**Searching among crystals of three elements for a given density**

One at a time, 17 crystals of three elements are calculated with r2SCAN+D3(BJ)-ATM in the unnamed code until one has a density of 5.52 g/cm³, within 0.40 g/cm³. Known values of mean atomic mass for the candidates:

```
candidate          mean atomic mass (u)
VSnS4 (P-3m1)                      49.6
ZnBe3Te4 (P-43m)                   75.4
BaTiO3 (R3m)                       46.6
ZnBeTe2 (P-4m2)                    82.4
Ca3SiO (Pm-3m)                     32.9
AlAgO2 (P6_3/mmc)                  41.7
AlAgS2 (P6_3/mmc)                  49.7
TiVS4 (P-3m1)                      37.8
ZrTiN2 (C2)                        41.8
InAu2Sn (P-3m1)                   156.9
InAu2Sn (P-6m2)                   156.9
NbMoSi4 (C2/m)                     50.2
ZrTiN2 (Cm)                        41.8
AlBAs2 (P3m1)                      46.9
ZrVS4 (P-3m1)                      45.1
HfVS4 (P-3m1)                      59.6
LiAlO2 (P4_12_12)                  16.5
```

Earlier results for crystals of three elements show that those with a higher mean atomic mass mostly have a higher density. This guides the choice. The first candidate is Ca3SiO, with a density of 2.67 g/cm³. The value is too low, so ZnBe3Te4 is tried next for its higher mean atomic mass of 75.4 u. It gives 5.27 g/cm³. Being close enough to 5.52 g/cm³, this crystal ends the search.